So here's the problem: for Hf2TiCrN4 (Pmm2), what biaxial strain in the (100) plane gives an in-plane stress of 4.968 GPa, to within 0.900 GPa? We'll work it out with PBEsol calculations in GPAW 26.7.0. Runs exist for -1.6, -0.8, +0.8 and +1.6 %. Those are the only settings we can pick from.

At -0.8 %, the first calculation comes out at -4.579 GPa.

The value so far is too low. We know that more stretching needs more tensile stress, so the next setting should lie on the side that corrects this. That points to +0.8 %, which gives 4.348 GPa. This is close enough to the target of 4.968 GPa, and we can stop.